Looking for the strain along [001] under uniaxial stress that gives W2MoO9 (Cmmm) a mean nearest-neighbour distance of 1.8989 Å (within 0.0010 Å). Using PBEsol in the unnamed plane-wave code. Settings are limited to -1.5, 0, +1.5 and +3 %. Other values cannot be run.

At +1.5 % the value is 1.9044 Å. The result is too high. From physics, stretching a crystal usually moves its atoms apart. So the search goes to 0 %. It gives 1.8982 Å. The result is within the tolerance. The search is finished after two runs. Interpolated: 1.8989 Å exactly at about +0.17 %.